I looked for the pressure at which GaAs (zinc blende) has a minimum direct gap of 0.44 eV, allowing 0.02 eV either way, and used PBEsol in GPAW 26.7.0 for every run. The settings are limited to 0, 1, 2 and 3 GPa, so any run has to use one of them.

The first run, at 0 GPa, gave 0.38 eV.
My first run used a setting at one end of the available range, and its value was already too low. That left only the settings on one side, so I ran 1 GPa next, which gave 0.48 eV.
This search ended without a match. 0 GPa and 1 GPa are next to each other among the available settings, and their results enclose 0.44 eV, yet both fall outside the tolerance. I record 1 GPa as the closest, with 0.48 eV. Interpolating linearly between them puts the target at about 0.6 GPa.